### Matching a required effective electron mass within crystals of space group P3m1

Among 11 crystals of space group P3m1, which one has an effective electron mass of 0.234 mₑ to within 0.030 mₑ? I find out by calculating candidates one by one with GLLB-SC, in GPAW. Before these calculations I relaxed the crystal structures with a different method, PBEsol. I list the band gap of each candidate as found in earlier calculations.

```
candidate   band gap (eV)
Al2GaAsP2           2.419
Mg3HgSeS3           2.551
BaSrPbF6            8.058
Zn5PbTe5Se          0.764
MgCdHgSe3           1.014
TiSi2C3             2.070
Hf2Si3C5            2.211
MgZn5Se6            2.536
Al4GaInAs6          1.321
Ca2PCl              3.806
Ca4SbAsSe           2.450
```

For crystals of space group P3m1, earlier results show that a larger effective electron mass mostly comes with a larger band gap. This guides my choice among the candidates.

1. Beginning with Al2GaAsP2, I get 0.344 mₑ.
2. That is too high, so I turn to a crystal with a smaller band gap: TiSi2C3, whose band gap is 2.070 eV. It gives 0.744 mₑ.
3. With TiSi2C3 the value moved the wrong way, which shows that band gap is not the only factor. I carry on. Since the result lies above the target, I choose a candidate with a smaller band gap. It is Zn5PbTe5Se (0.764 eV), and the result is 0.240 mₑ.

The search is complete after three runs, since this is the crystal sought.